Which biaxial strain in the (11-20) plane gives AlInO3 (R3c) a volume per atom of 10.329 Å³, within 0.010 Å³? Calculations with MACE-MPA-0+D3(BJ) in MACE will tell us. Here the choice is fixed in advance: a run is possible at -0.5, 0, +0.5 and +1 % and at no other setting.

Starting with +1 %, the result is 10.460 Å³. With the value too high, and given that stretching a crystal usually gives it more volume, the next setting to try is 0 %. It gives 10.325 Å³. Here the result is inside the tolerance, and the search is done after two runs. To get exactly 10.329 Å³, interpolation between the runs suggests about +0.030 %.